The question was at which thickness of a film with (110) faces the minimum direct gap of AlSb (zinc blende) would be 1.907 eV, with a tolerance of 0.020 eV. It was answered by runs with r2SCAN in VASP. The runs were restricted to the following settings: 4.4, 8.8, 13.2 and 17.6 Å.

The first run, at 8.8 Å, gave 1.577 eV. The result was too low, and by itself it could not show the direction to take. A run at 13.2 Å followed and gave 1.551 eV.

The result had moved away from the target. A run on the opposite side, at 4.4 Å, gave 1.903 eV. This was within the tolerance, and the search ended.